At which pressure does the band gap of ScAl2GaN4 (Cm) come to 3.204 eV, within 0.020 eV? We answer this with calculations using PBEsol in CP2K. We restrict the calculations to the settings 0, 2.5, 5, 7.5 and 10 GPa, since the setup admits no others.

We begin with a run at 0 GPa. It gives 2.896 eV. The value from the first run is too low. That run used an extreme setting, so the search moves to the one side left open and tries 2.5 GPa. The result is 2.979 eV.

A straight line through the last two runs reaches the target at about 9.3 GPa. The nearest available setting is 10 GPa, and it gives 3.199 eV. The value falls within the tolerance. We stop the search.